Among 15 crystals that contain gallium, we are looking for one whose minimum direct gap is 0.5 eV, to within 0.1 eV. Each candidate is calculated in turn with PBEsol in VASP. Here are the values of volume per atom for the candidates, known from earlier calculations.

```json
[
  {"candidate": "NbGaO4", "structure": "Cmmm", "volume per atom (Å³)": 10.9},
  {"candidate": "GaS", "structure": "Pnnm", "volume per atom (Å³)": 20.0},
  {"candidate": "GaAgHg2S4", "structure": "Pmn2_1", "volume per atom (Å³)": 23.2},
  {"candidate": "Sc2GaInB2N6", "structure": "C2", "volume per atom (Å³)": 11.2},
  {"candidate": "Mg2GaCuTe4", "structure": "I-42m", "volume per atom (Å³)": 30.0},
  {"candidate": "AlGaTlP3", "structure": "Imm2", "volume per atom (Å³)": 22.3},
  {"candidate": "Y3Al2GaIn2N8", "structure": "Cm", "volume per atom (Å³)": 11.9},
  {"candidate": "YAlGa2N4", "structure": "R3m", "volume per atom (Å³)": 10.4},
  {"candidate": "Sc2GaInN4", "structure": "P2/m", "volume per atom (Å³)": 11.1},
  {"candidate": "Ga2CuAgO4", "structure": "P-6m2", "volume per atom (Å³)": 11.4},
  {"candidate": "Ga7As3P4", "structure": "R3", "volume per atom (Å³)": 21.1},
  {"candidate": "AlGa2BN4", "structure": "R3m", "volume per atom (Å³)": 9.8},
  {"candidate": "AlGaIn2As4", "structure": "P-42m", "volume per atom (Å³)": 25.4},
  {"candidate": "AlGaTe3", "structure": "Cm", "volume per atom (Å³)": 28.2},
  {"candidate": "Al3GaSb4", "structure": "P3m1", "volume per atom (Å³)": 29.1}
]
```

Among crystals that contain gallium, a larger volume per atom usually goes with a smaller minimum direct gap, according to earlier results. This helps us decide which candidate to try next.

Starting with Ga7As3P4, we find a minimum direct gap of 1.2 eV. That is too high, so next we take a crystal with a larger volume per atom: AlGaTe3, whose volume per atom is 28.2 Å³. It gives 0.5 eV. This is the crystal that meets the target, found after two runs.